Using PBE in VASP, the pressure is varied until the band gap of ZrHfO4 (P4/mmm) lies within 0.004 eV of 3.428 eV. Only the settings 0, 2, 4 and 8 GPa were available for the runs.

The search begins at 4 GPa, with a result of 3.385 eV.

The result lies below the target. To find out which way to move, the next run is made at 8 GPa, which gives 3.426 eV. Here the target of 3.428 eV is met within the tolerance, after two runs in total.